## The density of KCl (rock salt) as a function of pressure

The aim was to find the pressure at which the density of KCl (rock salt) came to 2.50 g/cm³, within 0.03 g/cm³. The runs used PW91 in Quantum ESPRESSO. Only a fixed set of settings was available for the simulations: 0, 2, 4 and 8 GPa.

A first calculation at 0 GPa yielded 1.93 g/cm³. With the current value too low, the search drew on a basic fact: pressure raises the density. Following it, the next run was made at 2 GPa and gave 2.12 g/cm³.

The change was in the right direction but too small, so 8 GPa was tried next and gave 2.50 g/cm³. This result fell within the tolerance, so no further runs were needed. In all, the search took three runs.